To find a crystal among 10 crystals that contain aluminium with a Grüneisen parameter of 2.293 (within 0.070), I calculated candidates one at a time using PBEsol in VASP.

From earlier calculations, the bulk modulus of each candidate is already known:

| candidate | bulk modulus (GPa) |
|---|---|
| YAlGe (I4_1md) | 86.21 |
| GaAlSb2 (I-42d) | 52.82 |
| AlRu2W (Heusler) | 279.70 |
| Al4RuOs3 (Im-3m) | 246.82 |
| ScAlO3 (R3c) | 189.50 |
| Al3GaAs3P (R3m) | 75.11 |
| AlPt3 (I4/mcm) | 250.45 |
| Al2Pd (antifluorite) | 119.72 |
| HfAlPd2 (P6_3/mmc) | 170.01 |
| ScAlN2 (P4/mmm) | 226.92 |

For crystals that contain aluminium, earlier results suggest that a higher bulk modulus usually comes with a larger Grüneisen parameter, so the choice follows that trend.

1. For Al4RuOs3, the first candidate, the calculation gives 1.946.
2. Too low. Moving to a higher bulk modulus, the next candidate is AlRu2W at 279.70 GPa, giving 2.312.

This crystal matches 2.293 within tolerance, which ends the search.